Which of 12 crystals that contain lead has an elastic constant C13 of 14.3 GPa, within 3.0 GPa? The elastic constant C13 is calculated for one candidate at a time with SevenNet-0 in SevenNet.

Earlier calculations provide the mean nearest-neighbour distance for every candidate, as shown below.

```
candidate	mean nearest-neighbour distance (Å)
Ba2Hf3PbO9 (P4/mmm)	2.26
TaNbPb2O6 (P4/mmm)	2.19
SrHf2PbO6 (P4/mmm)	2.24
Si5Sn2Pb (P-42m)	2.50
HfSnPb2O6 (P4/m)	2.21
La2Cu2PbO6 (I4/mmm)	2.14
CaNi4Si2Pb (P-6m2)	2.48
ZnAg2PbS4 (I-42m)	2.44
BaRu2PbO6 (P4/mmm)	2.17
Ba4PbO5 (I4/mmm)	2.69
SiGeSnPb (P-4m2)	2.68
Pb2TeSe (P4/mmm)	3.20
```

Earlier results for crystals that contain lead show that those with a larger mean nearest-neighbour distance mostly have a lower elastic constant C13, which guides the choice of candidates.

Si5Sn2Pb is taken first and gives 47.2 GPa. The value is too high. SiGeSnPb is calculated next, because its mean nearest-neighbour distance of 2.68 Å is larger. The result is 43.4 GPa. Too high, so the search turns to a larger mean nearest-neighbour distance, choosing Ba4PbO5 (2.69 Å), which gives 44.1 GPa. The value for Ba4PbO5 runs against the expected trend, and mean nearest-neighbour distance alone does not determine the outcome. To lower the result, Pb2TeSe, with a larger mean nearest-neighbour distance of 3.20 Å, is calculated next: 14.2 GPa. It is thus the crystal sought, found after four runs.